Density of states near the Fermi level of Ti3Co3SiGe2 (P-6) as a function of biaxial strain in the (0001) plane

We asked at which biaxial strain in the (0001) plane the density of states near the Fermi level of Ti3Co3SiGe2 (P-6) reaches 0.83 states/eV per atom, to within 0.01 states/eV per atom, and answered this with PBEsol calculations in GPAW. Runs could be performed only at -2, -1, 0, +1 and +2 %.

The first run, at 0 %, gives 0.77 states/eV per atom. This is too low, and a single run does not show in which direction to move, so a second run was made at -1 %. It gives 0.72 states/eV per atom.

A straight line through the last two runs reaches the target at about +1.2 %. The nearest available setting is +1 %, which gives 0.83 states/eV per atom. This meets the target of 0.83 states/eV per atom: the run at +1 % gives 0.83 states/eV per atom. The search needed three runs.